The pressure at which the lattice parameter b of WMoO4 (Cm) reaches 2.8208 Å within 0.0006 Å is sought. It is determined by PBE+D3(BJ) calculations with VASP. Runs are restricted to 0, 1, 2, 3 and 4 GPa, and no other settings can be used.

A first run is made at 0 GPa, giving 2.8244 Å.

It is known that pressure usually shortens the lattice parameters. With the current value too high, 1 GPa was therefore chosen next, and 2.8211 Å was obtained.

The target of 2.8208 Å is thus met within the tolerance, and the search is concluded after two runs.